For Li2NbBiO6 (P4/m), a lattice parameter c of 3.9549 Å is wanted, with a tolerance of 0.0050 Å. The pressure is changed from run to run, and the lattice parameter c is calculated each time with r2SCAN in the unnamed code. Runs are restricted to a fixed set of settings, namely 0, 4, 8 and 16 GPa.

The search is started at 16 GPa, where 3.9123 Å is obtained.

The result obtained so far is too low. This can be corrected by using the fact that pressure usually shortens the lattice parameters. On that basis 4 GPa is chosen, giving 3.9791 Å.

A straight line through the last two runs reaches the target at about 8.3 GPa. The nearest setting available is 8 GPa, where 3.9547 Å is obtained.

The result is close enough to the target, 3.9549 Å, and no further runs are needed. In total, three runs were made.